Adjusting pressure to reach a target density in ScGe3BiTe6 (R3m)

At which pressure does ScGe3BiTe6 (R3m) have a density of 6.6 g/cm³, to within 0.1 g/cm³? Calculations with rev-vdW-DF2 in VASP 6.6.1 are used to answer this. The available settings are 0, 2, 4 and 6 GPa, and runs at settings in between are not possible.

A first run at 4 GPa comes out at 6.9 g/cm³. At present the value is too high. Physics tells us that pressure raises the density, so 0 GPa comes next. Its result is 6.3 g/cm³.

A straight line through the last two runs reaches the target at about 2.0 GPa. The nearest available setting is 2 GPa, which gives 6.6 g/cm³. With this result inside the tolerance, no further runs are needed.